### Working out the biaxial strain in the (001) plane needed for a given density in SiC (zinc blende)

The question was at which biaxial strain in the (001) plane the density of SiC (zinc blende) would reach 3.197 g/cm³, within 0.004 g/cm³, and we answered it with Tersoff calculations in LAMMPS. Only the settings -1, -0.5, 0, +0.5 and +1 % are admissible for the calculations.

We started at 0 % and got 3.215 g/cm³. At this point the value was too high. We knew that stretching a crystal usually lowers its density, so we moved to +1 %, which gave 3.175 g/cm³. The linear estimate from the last two runs put the target at about +0.45 %, so we went to +0.5 %, the nearest available setting. That gave 3.195 g/cm³. That fell inside the tolerance, and we were done after three runs.